Setting the strain normal to the plane of Ti2SeS (Imm2) by biaxial strain in the (100) plane

This search uses GFN1-xTB in tblite 0.8.0 to find out at which biaxial strain in the (100) plane the strain normal to the plane of Ti2SeS (Imm2) comes to -0.84 %, within 0.20 %. For this, the options are -1.5, -0.75, +0.75 and +1.5 %, with nothing outside that list.

First up is -1.5 %, giving 1.73 %. -0.75 % comes next, because the value is too high and a crystal that is stretched in a plane usually gets thinner across it. This run gives 0.82 %. A straight line through the last two runs reaches the target at about +0.62 %. The nearest available setting is +0.75 %, which gives -0.74 %. That is within tolerance of the target, so the search stops here after three runs.